The question considered is which biaxial strain in the (10-10) plane brings the volume per atom of Ga3In2Sb4P (R3m) to 29.77 Å³, with a tolerance of 0.05 Å³. It is answered by WC calculations in SIESTA 5.4.2. Results exist for the settings -3, -2, -1 and 0 % only. Intermediate settings were not computed.

Starting at -1 %, the value obtained is 29.42 Å³. As stretching a crystal usually gives it more volume, and the value obtained so far was too low, the search continued with 0 %. The result was 29.79 Å³. This is within the tolerance, and the search ends here. Between the calculated points, the value of 29.77 Å³ itself corresponds to approximately -0.05 %.